### Which of the crystals of space group Cmcm has the volume per atom we need

This search covers 10 crystals of space group Cmcm and looks for a volume per atom of 12.71 Å³ within 0.60 Å³, using PBE as implemented in the unnamed plane-wave code for one candidate after another. For every candidate we already know the mean atomic mass. It is listed below.

\begin{tabular}{lr}
\hline
candidate & mean atomic mass (u) \\
\hline
In & 114.82 \\
ZnCu & 64.46 \\
KI & 83.00 \\
NaH2 & 8.34 \\
InAs & 94.87 \\
Si3C & 24.07 \\
GaH & 35.37 \\
BiS & 120.52 \\
H6C2SO2 & 8.56 \\
RuSi4Ge2 & 51.24 \\
\hline
\end{tabular}

To pick candidates we lean on earlier results for crystals of space group Cmcm: those with a higher mean atomic mass mostly have a larger volume per atom.

For RuSi4Ge2, the first candidate, the volume per atom is 16.39 Å³. That is too high, so next we take a crystal with a lower mean atomic mass: GaH, whose mean atomic mass is 35.37 u. It gives 12.33 Å³. The result lies within the tolerance, so this crystal is the one we wanted.